### Target band gap for WMo3S8 (Pmm2): a search over the biaxial strain in the (010) plane

I looked for the biaxial strain in the (010) plane at which the band gap of WMo3S8 (Pmm2) reaches 0.87 eV, within 0.01 eV, by calculating it with rev-vdW-DF2 in VASP 6.6.1. Only -0.75, 0, +0.75 and +1.5 % can be used as settings.

At +0.75 %, the first calculation yields 0.82 eV. The value is too low. Since one run alone does not indicate the direction, I tried 0 % next and obtained 0.84 eV. Drawing a straight line through the two most recent results puts the target at roughly −1.12 %. The nearest setting I can use is −0.75 %. It gives 0.87 eV. The value is within the tolerance, so the search was complete after three runs.